Choosing the biaxial strain in the (001) plane at which Ta (bcc) attains a required in-plane stress

We want the biaxial strain in the (001) plane at which Ta (bcc) has an in-plane stress of -1.851 GPa, within 0.300 GPa. To find it, runs are made with optB88-vdW in CP2K 2026.2. Only the settings -1.5, -0.75, +0.75 and +1.5 % are available for calculation.

At +1.5 %, the starting point, the result is 3.055 GPa. As things stand the result is too high. We know that more stretching needs more tensile stress, and this points towards +0.75 %. That setting gives 1.590 GPa. From the last two runs, a linear estimate places the target near -1.01 %. The run at -0.75 %, the nearest available, yields -1.709 GPa. This is within the tolerance of the target, and the search is complete.